The aim is to find, among 8 crystals with the fcc structure, a crystal whose bulk modulus is 121.1 GPa within 8.0 GPa. Each candidate is calculated in turn with RPBE in GPAW 26.7.0. The table below gives the mean nearest-neighbour distance of each candidate. All values come from earlier calculations.

| candidate | mean nearest-neighbour distance (Å) |
|---|---|
| Pt | 2.82 |
| Ag | 2.97 |
| Ni | 2.51 |
| Cu | 2.61 |
| Ir | 2.74 |
| Al | 2.88 |
| Ti | 2.93 |
| Ru | 2.70 |

Earlier results for crystals with the fcc structure show that those with a larger mean nearest-neighbour distance mostly have a lower bulk modulus. This guides the choice among the candidates.

The search starts with Ni, which gives 182.6 GPa.

The result is above the target. A larger mean nearest-neighbour distance is chosen next: Cu, with 2.61 Å, which gives 121.5 GPa.

This crystal is the one that was sought. Its value matches the target of 121.1 GPa within the tolerance.